Which of 9 crystals that contain tellurium has an effective electron mass of 0.455 mₑ, within 0.010 mₑ? The effective electron mass is calculated with PBEsol in GPAW, one candidate at a time. All calculations use structures relaxed earlier with rev-vdW-DF2.

Earlier calculations give the following values of band gap for the candidates:

| candidate | structure | band gap (eV) |
|---|---|---|
| ScGe2SbTe5 | P3m1 | 0.40 |
| Pb4TeSe2S | Pm | 0.34 |
| Sc4GeTe7 | P-3m1 | 0.36 |
| WMoTe4 | P-6m2 | 0.72 |
| Ge2BiSbTe5 | P3m1 | 0.40 |
| GeBi3SbTe7 | P3m1 | 0.34 |
| GeBiSbTe4 | R3m | 0.33 |
| Ga4TeSe2S | Cm | 0.37 |
| W3MoTe8 | P-6m2 | 0.72 |

The choice is guided by earlier results for crystals that contain tellurium: where the band gap is larger, the effective electron mass is mostly larger as well.

The first candidate is Ga4TeSe2S, with an effective electron mass of 0.176 mₑ. Too low, hence a larger band gap. WMoTe4, at 0.72 eV, gives 0.455 mₑ. The result is within the tolerance, and this crystal is the one sought.